Density of ZrC (rock salt) as a function of pressure

At which pressure does the density of ZrC (rock salt) come to 6.765 g/cm³, within 0.009 g/cm³? The question is addressed by calculations with PET-OMAD-S, carried out in UPET 0.3.1. Because the runs were restricted to 0, 1.5, 3 and 6 GPa, intermediate settings are not considered here.

The first run, at 0 GPa, gives 6.739 g/cm³. It is known that pressure raises the density. With the current value too low, the search therefore continues at 1.5 GPa, where the result is 6.783 g/cm³. The target 6.765 g/cm³ falls between the results for 0 GPa and 1.5 GPa, which are adjacent settings. Both miss the tolerance. Closest: 1.5 GPa, at 6.783 g/cm³. A straight line between the two results crosses the target near 0.9 GPa.